I am looking for a crystal among 10 crystals that contain nitrogen whose mean nearest-neighbour distance is 2.05 Å, give or take 0.01 Å. Each candidate is calculated separately with PBEsol in Quantum ESPRESSO. The mean atomic mass of each candidate is known in advance, as listed here.

```
candidate             mean atomic mass (u)
LaTiNO2 (I2_12_12_1)                  46.6
Al2GaInN4 (I-4)                       36.8
CrMo5N6 (C2/m)                        51.3
Ga4As2PN (P-42m)                      59.2
AlGa2SbN4 (P-4m2)                     43.0
Be2CdN2 (P-3m1)                       31.7
Nb3VC2N2 (R3m)                        47.7
Fe3N (P-6m2)                          45.4
ZrHfW2N4O4 (P1)                       63.1
TiMoN2 (Pmm2)                         43.0
```

Among crystals that contain nitrogen, a higher mean atomic mass has mostly gone with a larger mean nearest-neighbour distance in earlier results, so I chose the next candidate on that basis.

Starting with Be2CdN2, I obtain a mean nearest-neighbour distance of 1.92 Å. That is too low, so the next candidate should have a higher mean atomic mass. I chose Fe3N, whose mean atomic mass is 45.4 u. It gives 2.05 Å. The result meets the target value 2.05 Å, so this is the crystal I was looking for.